We want the biaxial strain in the (001) plane at which VRu (CsCl type) has a density of 9.888 g/cm³. A deviation of up to 0.009 g/cm³ is acceptable. The calculations use LDA in VASP 6.6.1. Runs are available only at -2, -1, 0, +1 and +2 %.

The search starts at 0 %, which gives 9.823 g/cm³. At this point the value is too low. A known fact helps here: stretching a crystal usually lowers its density. It points the search toward −2 %. The value for −2 % is 9.910 g/cm³. The target is bracketed by −2 % and 0 %. A run at −1 %, inside that range, gives 9.887 g/cm³. This meets the target within the tolerance. The search took three runs. Interpolation gives about −1.04 % as the setting for exactly 9.888 g/cm³.